Screening crystals of four elements for a chosen volume per atom

Which of 13 crystals of four elements has a volume per atom of 11.227 Å³, within 0.300 Å³? The volume per atom is calculated with PBE in VASP 6.6.1, one candidate at a time.

Each candidate comes with a known mean atomic mass, listed below.

| candidate | structure | mean atomic mass (u) |
|---|---|---|
| TiVWGe6 | P2 | 79.83 |
| Ho3Cr3B7P | Pmm2 | 54.10 |
| Si2GeSn2C3 | R3m | 50.28 |
| Nb2FeCoS2 | Pm | 60.79 |
| NaZn2CuH6 | Fm-3m | 22.33 |
| CaTi2PbO6 | Pmm2 | 43.90 |
| RbLaHf2O6 | P4/mmm | 67.74 |
| ZnIn2SnO6 | P-6m2 | 50.97 |
| HfCrFeSn2 | P2_1/c | 104.75 |
| Sn3TeSeS | C2 | 99.13 |
| Mg2TaAlO6 | P4/mmm | 35.25 |
| NbCu2SbO6 | R-3 | 43.78 |
| Mg2SiSn2O8 | C2/m | 34.01 |

Earlier results for crystals of four elements show that those with a higher mean atomic mass mostly have a larger volume per atom. This guides the choice. Calculated first, TiVWGe6 gives 15.429 Å³. This is above the target. A candidate with a lower mean atomic mass should help, and Nb2FeCoS2 has one, at 60.79 u. Its result is 14.975 Å³. This is more than the target, which points toward a lower mean atomic mass. NbCu2SbO6, with 43.78 u, gives 11.334 Å³. That meets the target of 11.227 Å³, and the search stops after three runs.